### Searching crystals that contain zinc for a chosen band gap

This search goes through 15 crystals that contain zinc to find one with a band gap of 5.302 eV, within 0.200 eV. Candidates are calculated one by one with G0W0@HSE06, using VASP. Before these calculations, the structures had been relaxed with r2SCAN, which is a different method.

We already know the mean atomic mass of each candidate. These values are listed here.

```
candidate    structure  mean atomic mass (u)
ZnSnP2           P-4m2                 61.51
ZnAg2SnSe3S         Cm                 83.60
HfZnGa2N4        I-42m                 54.92
MgZnS2             R3m                 38.45
Zn2CdSeS2         P3m1                 64.38
ZnSnAs2          P-4m2                 83.48
ZnAg2SnS4         Ama2                 66.01
Zn2Si2As3P          C2                 55.33
ZnMoO4          I4_1/a                 37.55
MgZnSe2            R3m                 61.91
ZnPbO3             R-3                 64.12
ZnAlAsSe           R3m                 61.56
ZnO          rock salt                 40.69
TiZnO3             R-3                 32.25
ZnO2              Pa-3                 32.46
```

For crystals that contain zinc, earlier results give a useful rule: when the mean atomic mass is higher, the band gap is mostly smaller. The choice below follows this rule. The first calculation is for Zn2Si2As3P and gives 1.913 eV. The value is short of the target, so a crystal with a lower mean atomic mass comes next. For TiZnO3, with 32.25 u, the result is 5.374 eV. This crystal meets the target of 5.302 eV within the tolerance. The search ends here, after two runs.